### The share of Se replaced by S at which CdSe (zinc blende) reaches a given volume per atom

At which share of Se replaced by S does the volume per atom of CdSe (zinc blende) reach 29.6 Å³, within 0.2 Å³? Calculations with PBE in SIESTA 5.4.2 answer this. The available settings are 0, 25, 50, 75 and 100 %, and no others.

First run: 75 %. Result: 27.1 Å³.

This is below the target. With only one run, the direction is unclear. So we also run at 25 %. The result is 29.0 Å³.

A linear estimate from the last two runs gives about 9 %. The closest setting we can use is 0 %. The result is 29.9 Å³.

The results for 0 % and 25 % bracket 29.6 Å³. Both miss the tolerance. We report 0 % as the closest, with 29.9 Å³. A straight line through the two results gives about 8 % for the target.

The runs are collected in the following table, in the order they were made.

\begin{tabular}{lr}
\hline
share replaced (\%) & volume per atom (Å³) \\
\hline
75 & 27.1 \\
25 & 29.0 \\
0 & 29.9 \\
\hline
\end{tabular}